Calculations with PBEsol in Quantum ESPRESSO were used to find the biaxial strain in the (001) plane at which SiGe3 (P-4m2) has a volume per atom of 21.6 Å³, within 0.1 Å³. Calculations are restricted to the settings -3, -1.5, 0, +1.5 and +3 %, and no others can be run.

At 0 %, the first run gave 22.0 Å³.

Because the result so far was too high and stretching a crystal usually gives it more volume, -1.5 % was chosen next. It gave 21.6 Å³. The target of 21.6 Å³ is met within the tolerance, so no further runs were needed.